Indium-doped crystals: screening by change in volume per atom

The question considered here is which of 12 indium-doped crystals has a change in volume per atom of 2.875 %, within 0.200 %. The change in volume per atom is calculated for one candidate at a time with r2SCAN+rVV10 in the unnamed plane-wave code. The table below gives, for each candidate, the distance to the site's neighbours obtained in earlier calculations.

| candidate | crystal structure | defect | mean distance to neighbours (Å) |
|---|---|---|---|
| ZnHgSn2Sb4 | I-4 | In-doped, cell of 32 atoms | 2.81 |
| GaAs | Pa-3 | In-doped, cell of 32 atoms | 2.63 |
| BiVO4 | I4_1/a | In-doped, cell of 24 atoms | 2.33 |
| Cu2SiS3 | Cc | In-doped, cell of 36 atoms | 2.45 |
| MgZnGeSnO6 | R3 | In-doped, cell of 40 atoms | 2.10 |
| TiAg | P4/nmm | In-doped, cell of 32 atoms | 2.93 |
| ZnSiN2 | Pna2_1 | In-doped, cell of 32 atoms | 2.08 |
| BiFeO3 | R3c | In-doped, cell of 40 atoms | 2.14 |
| Sr2SnO4 | Cmce | In-doped, cell of 28 atoms | 2.11 |
| Hf2SnSe3S3 | P3m1 | In-doped, cell of 36 atoms | 2.62 |
| PdS | P4_2/m | In-doped, cell of 32 atoms | 2.57 |
| LuRu2Si2 | I4/mmm | In-doped, cell of 25 atoms | 2.58 |

The selection is guided by a trend found earlier for indium-doped crystals: those with a larger distance to the site's neighbours tend to have a smaller change in volume per atom.

Starting with In-doped BiFeO3, one obtains a change in volume per atom of 2.248 %. As the result falls short of the target, the next candidate should have a smaller distance to the site's neighbours. In-doped ZnSiN2, with 2.08 Å, gives 3.789 %. The last two results, joined by a straight line, suggest a distance to the site's neighbours of about 2.12 Å. Among the candidates not yet calculated, In-doped Sr2SnO4 (2.11 Å) is closest. It gives 1.065 %. A smaller distance to the site's neighbours is called for, as the last value was too low. For In-doped MgZnGeSnO6, with a distance to the site's neighbours of 2.10 Å, the calculation gives 2.860 %. Since this result is within the tolerance, the crystal in question is the one looked for.